Calculations with r2SCAN in VASP are used to search 14 crystals of space group R3m for one whose effective hole mass comes to 0.43 mₑ, allowing a deviation of 0.03 mₑ, with one candidate calculated at a time. The calculations start from crystal structures that had already been relaxed with PBE+D3(BJ).

The minimum direct gap of each candidate, known from earlier calculations, is listed in the following table.

| candidate | minimum direct gap (eV) |
|---|---|
| MoSe2 | 1.6 |
| ScSbSe3 | 1.0 |
| MoS2 | 1.9 |
| GaInTeSe | 0.8 |
| AlSbTeSe2 | 0.6 |
| MoSeS | 1.8 |
| InSbSe3 | 0.6 |
| Bi2TeSeS | 0.4 |
| GaInSe2 | 0.7 |
| WSeS | 1.9 |
| InSb3S6 | 0.6 |
| LaYGeI2 | 0.7 |
| Ga4TeSe2S | 1.0 |
| Zr2BrN2Cl | 2.4 |

The choice of candidates is guided by earlier results for crystals of space group R3m, in which the effective hole mass is mostly larger where the minimum direct gap is larger.

The first candidate is MoS2, and its effective hole mass is calculated to be 0.65 mₑ.

Because the value exceeds the target, MoSe2 is tried next, since its minimum direct gap of 1.6 eV is smaller. It returns 0.83 mₑ.

Contrary to what the rule of thumb suggests, the value for MoSe2 lies further from the target, and the minimum direct gap clearly does not account for everything. The search proceeds nonetheless. With the value too high, the next choice is InSbSe3, which has a smaller minimum direct gap of 0.6 eV and gives 0.41 mₑ.

This crystal thus meets the target of 0.43 mₑ, which concludes the search.